Search over pressure for a chosen band gap of ZrZnAl2N4 (Pm)

Question: at which pressure does the band gap of ZrZnAl2N4 (Pm) reach 2.48 eV, within 0.01 eV? I answer it with PBEsol calculations in VASP. The settings available to me are 0, 3, 6 and 9 GPa, and no others.

Run 1, at 0 GPa, gives 2.42 eV. My first run was at one end of the range of settings, and its value came out too low. That leaves only settings on one side, so I ran 3 GPa next. It gives 2.48 eV. Close enough to 2.48 eV. I stop the search after two runs.